### Change in volume per atom among point defects in crystals that contain carbon

Out of 11 point defects in crystals that contain carbon, which one has a change in volume per atom of 1.08 % (within 0.09 %)? To find out, we calculated the change in volume per atom for the candidates one after the other, using PET-OMAD-S in UPET 0.3.1. Here are the distances to the site's neighbours of all the candidates, as found in earlier calculations.

```
candidate   crystal structure                                                                defect  mean distance to neighbours (Å)
TiNb3Mo2C3               P3m1                                            Ta-doped, cell of 36 atoms                           2.1571
ZrAlWC                  P-6m2                                            Ta-doped, cell of 32 atoms                           2.1672
Ge7SnC4                    Cm                                                              8.33% Ga                           2.3394
ZnGeSeC                   R3m                                            Cl-doped, cell of 28 atoms                           2.4699
TaNb3C3                   R3m  Mo-doped, +1.5% biaxial strain in the (0001) plane, cell of 28 atoms                           2.1293
Ti2W2SiC3               P-3m1                                                                25% Nb                           2.1548
Ta2GaC               P6_3/mmc                                            Hg-doped, cell of 32 atoms                           2.9872
TaNbC                    P2/m                                             O-doped, cell of 24 atoms                           2.2046
TiTa4VC4                 C2/m                                                                25% Mo                           2.0943
GePb2C                    R3m                                             B-doped, cell of 28 atoms                           2.3924
ZrC                    P6_3mc                                            Ga-doped, cell of 36 atoms                           2.1044
```

For point defects in crystals that contain carbon, a larger distance to the site's neighbours usually goes along with a larger change in volume per atom, based on earlier results. This helped us choose the next candidate.

1. For Mo-doped TaNb3C3, our first candidate, we get a change in volume per atom of −0.40 %.
2. That falls short of the target. Moving to a larger distance to the site's neighbours, we tried B-doped GePb2C at 2.3924 Å, which gives −0.19 %.
3. This is lower than we want, so we went to Cl-doped ZnGeSeC, whose distance to the site's neighbours of 2.4699 Å is larger. We get −0.24 %.
4. With Cl-doped ZnGeSeC the value moved the wrong way, even though the rule of thumb said otherwise. The distance to the site's neighbours alone does not settle it, so we went on. To raise the value, a larger distance to the site's neighbours was needed. Hg-doped Ta2GaC, with a distance to the site's neighbours of 2.9872 Å, came next and gave 1.14 %.

Since this is within the tolerance of the target, we can stop here.